The biaxial strain in the (0001) plane at which GeSiC2 (R3m) attains a given band gap

Which biaxial strain in the (0001) plane brings the band gap of GeSiC2 (R3m) to 0.82 eV, within 0.01 eV, was established by successive GFN1-xTB calculations with tblite. Calculations are available only at 0, +1, +2 and +3 %, so the search is confined to these settings.

The first calculation, at 0 %, gives 0.72 eV.
With the first run placed at one end of the range of settings and its result too low, the remaining candidates all lay on one side, and the following run, at +2 %, gave 0.89 eV.
Drawing a straight line through the last two points suggests a setting of about +1.2 %. The calculation at +1 %, the nearest possible value, gives 0.81 eV.
That result falls within the tolerance, which brought the search to an end.